The runs below search for the pressure that gives GeS (rock salt) a density of 4.871 g/cm³, allowing 0.020 g/cm³ either way. They were done with PBEsol in Quantum ESPRESSO. The settings covered by the runs are 0, 2.5, 5 and 7.5 GPa. No other settings can be checked with this data.

The first run, at 0 GPa, gives 4.579 g/cm³.

The current value is too low, and pressure raises the density. The search therefore moves to 5 GPa, which gives 4.870 g/cm³.

This is within the tolerance, and the search ends after two runs.